Searching crystals of space group F222 for a target Young's modulus

We look among 11 crystals of space group F222 for a Young's modulus of 33.8 GPa, within 7.0 GPa. The Young's modulus is computed for a single candidate at a time, using SevenNet-l3i5 in SevenNet.

For each candidate, the mean nearest-neighbour distance comes from earlier calculations. They are listed here.

| candidate | mean nearest-neighbour distance (Å) |
|---|---|
| TiVSi4 | 2.51 |
| ScTaGe4 | 2.73 |
| TiVGe4 | 2.62 |
| TiTaSi2Ge2 | 2.61 |
| Cd2NiAuPb2 | 2.89 |
| HfTiSi4 | 2.61 |
| VSiGe | 2.52 |
| TiWSi2Ge2 | 2.58 |
| TiNbSi4 | 2.57 |
| VAlAg4O6 | 2.01 |
| Cd2AuPtPb2 | 2.95 |

For crystals of space group F222, earlier results point one way. When the mean nearest-neighbour distance is larger, the Young's modulus is mostly lower. That helps decide which candidate to try. The first candidate is TiVGe4. Its Young's modulus comes out at 135.5 GPa. To bring the value down, we need a larger mean nearest-neighbour distance. Cd2AuPtPb2 has 2.95 Å and gives 30.5 GPa. So the search has found its crystal. It took two runs.